### Screening crystals of three elements by effective hole mass

I searched 17 crystals of three elements for an effective hole mass of 1.346 mₑ, allowing 0.070 mₑ. The calculations were made with PBE in SIESTA 5.4.2, one candidate after another. The structures were not relaxed in these calculations but had been relaxed with PBEsol before. From earlier calculations, the band gap of every candidate is already known. The values are as follows.

| candidate | band gap (eV) |
|---|---|
| Al3GaO6 (R3) | 4.8 |
| Al3InO6 (R32) | 3.7 |
| Hg3PbS4 (R3m) | 0.5 |
| Si7SnC8 (P3m1) | 0.8 |
| ZrHf3Se8 (I-42m) | 0.6 |
| Sc5GaN6 (P-6m2) | 1.0 |
| Sc4GaN5 (C2/m) | 0.4 |
| ScBN2 (P3m1) | 2.0 |
| Al5B3N8 (Cm) | 4.3 |
| InAlN2 (Pmc2_1) | 1.5 |
| GaAlN2 (Pmc2_1) | 3.1 |
| In2BN3 (Cmc2_1) | 1.1 |
| Si2PbN4 (P2_1/m) | 1.0 |
| In3AsO6 (R3) | 1.9 |
| YTaO4 (P-4m2) | 2.4 |
| Na2PtH4 (I4/mmm) | 2.1 |
| Sc4InN5 (R-3m) | 0.5 |

In earlier results for crystals of three elements, the band gaps and effective hole masses mostly rise together, a larger band gap going with a larger effective hole mass. I used this when choosing among the candidates.

I began with Sc4InN5, whose effective hole mass came out as 0.398 mₑ. That is too low, so I took a crystal with a larger band gap next: YTaO4, with a band gap of 2.4 eV. It gave 1.333 mₑ. This is the crystal I was looking for, so the search ends here.